Using PBEsol in PySCF 2.15.1, we look for the biaxial strain in the (110) plane at which Al5As2P3 (I-4m2) has a minimum direct gap of 1.44 eV, give or take 0.01 eV. We did not relax the structures with the same method: that step was done with r2SCAN. In this workflow the setting can take the values -2.25, -1.5, -0.75 and 0 % and nothing in between.

The search begins with a run at 0 %, which gives 1.50 eV.

The first run used the setting at one end of the available range, and its result was too high. That leaves only the settings on one side, so the workflow moves on to −1.5 %, which gives 1.38 eV.

Fitting a straight line to the last two runs places the target at about −0.75 %. We take −0.75 %, the nearest available setting, which yields 1.44 eV.

This meets the target within the tolerance, and the search is complete after three runs.

All runs described so far are summarized below, listed in the order they were performed.

| strain (%) | minimum direct gap (eV) |
|---|---|
| 0 | 1.50 |
| −1.5 | 1.38 |
| −0.75 | 1.44 |